For PtSe2 (CdI2 type), the strain along [1-100] under uniaxial stress is sought at which the Fermi velocity comes to 4.636 ×10⁵ m/s, with a tolerance of 0.009 ×10⁵ m/s. Each run is a PBE+D3(BJ) calculation in the unnamed code. Calculations are available only at -2.4, -1.2, 0, +1.2 and +2.4 %.

The first run, at 0 %, gives 4.568 ×10⁵ m/s. This is too low, and a single run does not show which direction raises it, so a second run is made at -1.2 %. It gives 4.534 ×10⁵ m/s. From a linear estimate through the last two points, the target lies at about +2.4 %. The next run therefore uses +2.4 % and gives 4.653 ×10⁵ m/s. Since the results at 0 % and +2.4 % bracket the target, +1.2 % is chosen next. The value there is 4.608 ×10⁵ m/s. No available setting meets the tolerance. The results for +1.2 % and +2.4 %, which are neighbours, bracket the target of 4.636 ×10⁵ m/s without reaching it. Of the two, +2.4 % comes closest at 4.653 ×10⁵ m/s. Linear interpolation places the target at about +1.9 %.